The aim of this search is to find the share of S replaced by Se at which the band gap of Sc4S3O3 (R32) reaches 1.40 eV, within 0.04 eV. Each setting is checked by a calculation with PBE in the unnamed plane-wave code. Calculations are limited to a fixed set of settings, namely 0, 33.3, 66.7 and 100 %.

The initial run is made at 100 % and returns 0.59 eV. With the starting setting at the edge of what is available and its result below the target, the search can only proceed in one direction. It moves to 66.7 %, where the calculation returns 0.82 eV. The value approached the target but did not reach it, so the next run is made further along, at 33.3 %, giving 1.08 eV. Continuing in the same direction, which proved correct but insufficient, the run at 0 % yields 1.38 eV. With this, the target of 1.40 eV is met within the tolerance, and no further runs are needed.